The search seeks, among 10 crystals that contain titanium, one with a band gap of 3.91 eV to within 0.10 eV, calculating each candidate in turn with PBE+U in VASP 6.6.1. The calculations use structures relaxed earlier with r2SCAN.

Each candidate's mean atomic mass, known in advance, is given below.

```
candidate,structure,mean atomic mass (u)
MgTiO3,R3c,24.03
SrTiAl2O6,I-42m,28.54
Ba2SrTi3O9,Pmm2,43.32
TiPbTeO2,P4/mmm,82.93
BaSrZrTiO6,Pmm2,46.00
TiPbSeO2,P4/mmm,73.21
Sr2HfTiO6,P4/mmm,49.76
TiPbSO2,P4/mmm,63.83
Ti3SnPb2O9,P-3m1,54.71
BaTi2PbO6,P4/mmm,53.63
```

For crystals that contain titanium, earlier results indicate that the band gap mostly falls as the mean atomic mass rises: a higher mean atomic mass usually means a smaller band gap. This informs the selection.

1. Starting with Sr2HfTiO6, the result is 2.75 eV.
2. Since the value is too low, MgTiO3 follows, with its lower mean atomic mass of 24.03 u. The result is 3.97 eV.

The search ends here, as this crystal fulfils the requirement.